### Searching crystals that contain sodium for a given band gap

Which of these 8 crystals that contain sodium has a band gap of 2.235 eV, within 0.080 eV? The band gap is calculated with RPBE+U in VASP, one candidate at a time. The crystal structures were relaxed with PBE before these calculations.

Below is the mean atomic mass of each candidate, known beforehand.

| candidate | mean atomic mass (u) |
|---|---|
| Na3VO4 (I-42m) | 22.99 |
| KNaH2S2 (Pccm) | 21.37 |
| NaAgH2S2 (Pccm) | 32.83 |
| Na2TiNiO4 (P2/m) | 27.07 |
| NaCuH2S2 (Pccm) | 25.45 |
| Na3PO4 (I-42m) | 20.49 |
| Na3BiO4 (I-42m) | 42.74 |
| NaLiH2S2 (Pccm) | 16.01 |

As a guide, earlier results show that crystals that contain sodium with a higher mean atomic mass mostly have a smaller band gap. A first calculation for Na3VO4 yields a band gap of 4.250 eV. Too high. Moving to a higher mean atomic mass, the next choice is Na3BiO4 (42.74 u), which yields 1.643 eV. The value falls short, so the search turns to Na2TiNiO4, whose mean atomic mass is lower at 27.07 u. Its result is 2.243 eV. This is the crystal that was being looked for, so the search ends here.